## Screening crystals that contain tellurium for a target volume per atom

Using PBEsol in VASP 6.6.1, we look for a crystal with a volume per atom of 26.86 Å³, within 0.70 Å³, among 12 crystals that contain tellurium. The candidates are calculated one by one. Each candidate comes with a known mean atomic mass, shown in this table.

```
candidate           mean atomic mass (u)
Cd5TeSeS3 (Imm2)                    86.5
Zn3CdTe4 (Pmm2)                    102.4
VTe (Cmcm)                          89.3
CoPb2TeO6 (Fm-3m)                   69.7
Zn3Cd2Te2Se3 (R3m)                  91.3
Cd4TeSe3 (Cm)                      101.8
ZnHg2TeSe2 (Immm)                  125.4
Fe2TeC (Pmc2_1)                     62.8
HgGeTeSe (P4/mmm)                  119.9
Cd6Te5Se (Cm)                      116.0
Li2Ga2TeS3 (C2)                     47.1
Ge3Sn2Te4Se (Cm)                   104.5
```

Among crystals that contain tellurium, earlier results show the volume per atom mostly rising with the mean atomic mass: a higher mean atomic mass usually means a larger volume per atom. This guides the search.

The first candidate is Li2Ga2TeS3, and its volume per atom comes out as 21.76 Å³. That is too low, so the next candidate should have a higher mean atomic mass: Fe2TeC, with 62.8 u. It gives 12.23 Å³. The result for Fe2TeC moved away from the target, against the rule of thumb. So the mean atomic mass is not all that counts. We continue the search. We need a higher result, which points to a higher mean atomic mass. Cd6Te5Se, with 116.0 u, gives 33.19 Å³. The last two results, joined by a straight line, point to a mean atomic mass of about 99.9 u. Among those left, Cd4TeSe3 is closest at 101.8 u. It gives 29.68 Å³. From a linear estimate based on the last two runs, the target should lie at a mean atomic mass near 90.4 u. The closest candidate left is Zn3Cd2Te2Se3, with 91.3 u. Its result is 26.88 Å³. This is within the tolerance, so this crystal is the one we were looking for.